Using the unnamed code with PBEsol, we calculate the substitution energy of 12 phosphorus-doped crystals that contain oxygen, one at a time, looking for a value of 9.576 eV within 0.500 eV. From previous calculations we already know the change in volume per atom of each candidate. These values are collected in the following table.

<table>
<tr><th>candidate</th><th>crystal structure</th><th>defect</th><th>change in volume (%)</th></tr>
<tr><td>RuO2</td><td>P4_2/mnm</td><td>P-doped, cell of 24 atoms</td><td>4.3</td></tr>
<tr><td>Ba3In2SeO5</td><td>P4/mmm</td><td>P-doped, cell of 44 atoms</td><td>0.1</td></tr>
<tr><td>V2O5</td><td>Pmmn</td><td>P-doped, cell of 28 atoms</td><td>1.5</td></tr>
<tr><td>LaAsO4</td><td>I4_1/a</td><td>P-doped, cell of 60 atoms</td><td>-0.6</td></tr>
<tr><td>MgO</td><td>rock salt</td><td>P-doped, cell of 32 atoms</td><td>7.1</td></tr>
<tr><td>Sr2TiO4</td><td>I4/mmm</td><td>P-doped, cell of 35 atoms</td><td>5.6</td></tr>
<tr><td>Sr3SnO</td><td>Pm-3m</td><td>P-doped, cell of 35 atoms</td><td>-1.4</td></tr>
<tr><td>Zn4SiSnO8</td><td>F-43m</td><td>P-doped, cell of 56 atoms</td><td>2.5</td></tr>
<tr><td>TiBi2O5</td><td>Cmc2_1</td><td>P-doped, cell of 32 atoms</td><td>3.7</td></tr>
<tr><td>Cr2O3</td><td>R-3c</td><td>P-doped, cell of 40 atoms</td><td>2.5</td></tr>
<tr><td>Ag3SeNO3</td><td>R3c</td><td>P-doped, cell of 32 atoms</td><td>-2.5</td></tr>
<tr><td>MgAl2O4</td><td>Cmcm</td><td>P-doped, cell of 70 atoms</td><td>2.9</td></tr>
</table>

Previous work on phosphorus-doped crystals that contain oxygen shows that a larger change in volume per atom mostly comes with a higher substitution energy, which gives us a sensible order in which to try the candidates.

The first candidate is P-doped TiBi2O5, whose substitution energy comes out at 5.542 eV. Too low. A larger change in volume per atom should help, so P-doped Sr2TiO4 is next, with a change in volume per atom of 5.6 %. It gives 8.175 eV. The last two results, joined by a straight line, point to a change in volume per atom near 6.6 %. We therefore try P-doped MgO (7.1 %), the nearest remaining candidate, and obtain 9.479 eV. This is the crystal we were looking for, so the search stops here.